# Tuning the volume per atom of MnSiO4 (Cmmm) by varying the biaxial strain in the (001) plane

The question is at which biaxial strain in the (001) plane the volume per atom of MnSiO4 (Cmmm) reaches 8.92 Å³, within 0.01 Å³. I answered it with SevenNet-0 calculations in SevenNet 0.13.0. Only -0.5, 0, +0.5 and +1 % are available as settings for the runs.

I started at 0 %, which gives 8.85 Å³.

So far the value is too low. The next setting follows from the fact that stretching a crystal usually gives it more volume, which points to +1 %. Its result is 8.98 Å³.

A linear estimate from the last two points puts the target near +0.54 %. The closest setting that can be run is +0.5 %, and it gives 8.92 Å³.

This is close enough to 8.92 Å³, and the search ends after three runs.